**Solution: choosing the thickness of a film with (101) faces that gives MnSn2 (I4/mcm) its wanted density of states near the Fermi level**

Using PBE in CP2K, runs at several settings of thickness of a film with (101) faces are made until the density of states near the Fermi level of MnSn2 (I4/mcm) lies within 0.006 states/eV per atom of 0.639 states/eV per atom. The crystal structures were relaxed beforehand with another method, PBEsol. Only the following settings are available: 4.1, 6.2, 8.2 and 10.3 Å.

At 6.2 Å, the first run gives 0.682 states/eV per atom.

That is too high, and one run alone does not show which way to go, so a second run is made at 8.2 Å. It gives 0.641 states/eV per atom.

Here the result meets the target of 0.639 states/eV per atom within the tolerance, and the search is finished.